Tuning the mean nearest-neighbour distance of Ba2HfTiO6 (P4/mmm) by biaxial strain in the (001) plane

At which biaxial strain in the (001) plane does the mean nearest-neighbour distance of Ba2HfTiO6 (P4/mmm) come to 2.1636 Å, to within 0.0010 Å? Calculations with PET-OMAD-S in UPET are used to find out. Permitted settings for the runs: -1.5, -0.75, 0, +0.75 and +1.5 %.

The first run, at 0 %, gives 2.1663 Å. So far the value is too high. It is known that stretching a crystal usually moves its atoms apart. The next setting is therefore -0.75 %, which gives 2.1606 Å. The search ends without a match. Between the adjacent settings -0.75 % and 0 % the result crosses the target of 2.1636 Å, yet both results lie outside the tolerance. Best result: 2.1663 Å, at 0 %. Estimated setting for 2.1636 Å by linear interpolation: about -0.36 %.